The aim is to find the share of Ga replaced by Al at which Ga2O3 (C2/m) has a band gap of 2.583 eV, to within 0.100 eV. Calculations use PBEsol in the unnamed code. Calculations can be done at 0, 25, 50, 75 and 100 % only.

First run: 0 %, giving 2.219 eV.
The first run used a setting at one end of the range. Its result was too low. Only settings on one side remain, so the next run uses 50 %. It gives 3.327 eV.
Drawing a straight line through the last two results gives about 16 %. At 25 %, the nearest setting, the result is 2.643 eV.
This lies within the tolerance. The search stops here, after three runs.